# Finding the biaxial strain in the (001) plane that gives ZrTiO4 (Pmma) the wanted maximum zone-centre phonon frequency without LO shift

For ZrTiO4 (Pmma), we search for the biaxial strain in the (001) plane that gives a maximum zone-centre phonon frequency without LO shift of 757.3 cm⁻¹ within 4.0 cm⁻¹, calculating each setting with PBEsol in the unnamed plane-wave code. Keep in mind that calculations are available only at -4.5, -3, -1.5 and 0 %, so the answer has to be one of these settings.

The calculation at 0 % comes out at 669.0 cm⁻¹. A value that is too low at an extreme setting leaves only one direction open. Accordingly, −3 % was examined next, and it gave 728.7 cm⁻¹. A linear estimate from the last two points puts the target near −4.4 %. We take the closest setting, −4.5 %, and obtain 755.8 cm⁻¹. This is within the tolerance, so the search stops here.